The 9 crystals of space group C2/m that contain platinum are searched for a density of 14.60 g/cm³, within 0.50 g/cm³, by calculating one candidate at a time with PBE in VASP. The table gives the mean atomic mass, already known, for every candidate.

```
candidate,mean atomic mass (u)
Ni3Pt2,113
Co2NiPdPt2,112
CoPtSi4,61
VPt4Mo,155
NiPtW2,155
Pt2MoSnS8,72
ZrPt2SnS8,71
Al8PtRh2Ru,60
Li2Pd2PtSN8,40
```

Among crystals of space group C2/m that contain platinum, those with a higher mean atomic mass have mostly had a higher density in earlier results, and the choice of candidates follows this. For Al8PtRh2Ru, the first candidate, the density is 5.77 g/cm³. Too low, hence a higher mean atomic mass. Ni3Pt2, at 113 u, gives 14.48 g/cm³. With the result inside the tolerance of the target, this crystal is the one sought. The search took two runs.